### Matching a required volume per atom within a set of crystals of space group Amm2

Here the search runs over 11 crystals of space group Amm2. The aim is a volume per atom of 33.55 Å³, within 0.40 Å³, and each candidate is calculated separately with SevenNet-0 in SevenNet.

What we know in advance is the mean atomic mass of each candidate, shown in the table below.

| candidate | mean atomic mass (u) |
|---|---|
| KScZr2O6 | 36.2 |
| Sc3BiSe2O4 | 56.6 |
| K2CuAuO4 | 50.3 |
| Zr2HfGeO8 | 46.8 |
| ScPb2BiO6 | 76.4 |
| ZrTiPb2O6 | 64.9 |
| Sn15C | 112.0 |
| Ba3SnO4 | 74.3 |
| Li4TaAlO6 | 27.6 |
| Ga3InP4 | 56.0 |
| Sr3ZnHF7 | 38.5 |

The choice is guided by what earlier results show for crystals of space group Amm2: a higher mean atomic mass usually comes with a larger volume per atom. We begin with Zr2HfGeO8 and obtain 11.49 Å³. To bring the value up, we move to a higher mean atomic mass and take Sn15C, at 112.0 u. The calculation gives 33.77 Å³. The result meets the target of 33.55 Å³ within the tolerance, and this crystal is the one sought.